The task is to find, among 9 crystals of space group P-3m1, one with a minimum direct gap of 3.40 eV within 0.10 eV. Each candidate is calculated in turn with PBEsol+D3 in SIESTA 5.4.2.

From earlier calculations, the candidates have the formation energies shown in the table.

| candidate | formation energy (eV/atom) |
|---|---|
| MgB2Br8 | −0.90 |
| Rb3BrCl2 | −2.25 |
| La2O3 | −3.61 |
| MgB2I8 | −0.55 |
| Cs3BrCl2 | −2.33 |
| MgB2Cl8 | −1.22 |
| Mg3H4O5 | −2.14 |
| K3BrCl2 | −2.22 |
| Na3BrCl2 | −2.03 |

To choose the next candidate, use the trend seen earlier for crystals of space group P-3m1: those with a higher formation energy mostly have a smaller minimum direct gap. Starting with La2O3, the result is 3.89 eV. Too high. Next is Rb3BrCl2, chosen for its higher formation energy of −2.25 eV/atom, and it gives 4.54 eV. The result for Rb3BrCl2 moved away from the target, against the rule of thumb, so formation energy is not all that counts. The search continues. To bring the value down, MgB2Cl8 is taken next, since its formation energy is higher (−1.22 eV/atom). The result is 3.34 eV. Here the crystal meets the target of 3.40 eV, and no further candidates need checking.